# Finding the share of Te replaced by Se at which ZnCd3Te4 (Amm2) has the desired lattice parameter b

Calculations with r2SCAN, run in VASP, are used to find the share of Te replaced by Se that gives ZnCd3Te4 (Amm2) a lattice parameter b of 8.5313 Å within 0.0300 Å. Calculations are possible at 0, 25, 50, 75 and 100 % and at no other settings.

The initial run at 0 % gives a value of 9.1233 Å.
Since the first run was made at an extreme setting and returned a value that was too high, the search can continue in one direction only. The next run used 25 % and gave 8.9755 Å.
Moving in the same direction, the next run is made at 75 %, since the last step fell short. The result is 8.6408 Å.
Drawing a straight line through the last two results places the target at about 91 %. The run is made at 100 %, the nearest setting, and gives 8.5189 Å.
The target is 8.5313 Å, and this result falls within the tolerance. The search ends after four runs.